I ran r2SCAN in VASP 6.6.1 to find the strain along [100] under uniaxial stress at which Si7Sn (Cm) reaches a volume per atom of 21.77 Å³. The tolerance was 0.04 Å³. The settings available to me are 0, +1.5, +3 and +4.5 %, and nothing in between.

At 0 %, the first result is 21.70 Å³. Right now the value is too low. Since stretching a crystal usually gives it more volume, I moved to +3 %. The value there is 22.07 Å³. Since the target falls between 0 % and +3 %, I tried +1.5 %. That gives 21.88 Å³. I ran out of settings to try. The target of 21.77 Å³ is bracketed by 0 % and +1.5 %, which sit next to each other. Neither result is close enough. The best available is 0 %, at 21.70 Å³. Drawing a straight line between the two results, the target would fall at about +0.6 %.